## The effective hole mass of GaIn3S4 (Cm) as a function of biaxial strain in the (100) plane

Target: an effective hole mass of 0.308 mₑ for GaIn3S4 (Cm), within 0.009 mₑ. Setting: biaxial strain in the (100) plane. Method: rev-vdW-DF2 in VASP. Calculations are available only at -2, -1, 0, +1 and +2 %.

We start at +2 %. This gives 0.138 mₑ.

The search began at an end of the available settings. That result falls short of the target. The next candidate is +1 %, on the only side left. It yields 0.195 mₑ.

A straight line through the last two points meets the target near -1.0 %. We take -1 %, the nearest setting, which gives 0.277 mₑ.

Drawing a straight line through the last two results points to about -1.8 %. At the nearest setting, -2 %, the result is 0.310 mₑ.

The target is reached within the tolerance. In total, four runs were made.